Finding the biaxial strain in the (0001) plane at which ScZnAlO4 (R3m) reaches a chosen density

The question is at which biaxial strain in the (0001) plane the density of ScZnAlO4 (R3m) reaches 4.35 g/cm³, to within 0.01 g/cm³. We answer it by calculation with PW91 in SIESTA 5.4.2. It is worth stating the constraint explicitly: the only settings available for runs are -3, -2, -1 and 0 %.

At 0 %, the starting point, the result is 4.30 g/cm³. The value so far is too low. Since stretching a crystal usually lowers its density, the next setting should lie on the side this indicates, and so we take −2 %, which gives 4.40 g/cm³.

The straight line through the two most recent results crosses the target close to −1.0 %. So we run at −1 %, the nearest setting, and get 4.35 g/cm³. That meets the tolerance, and we can stop after three runs.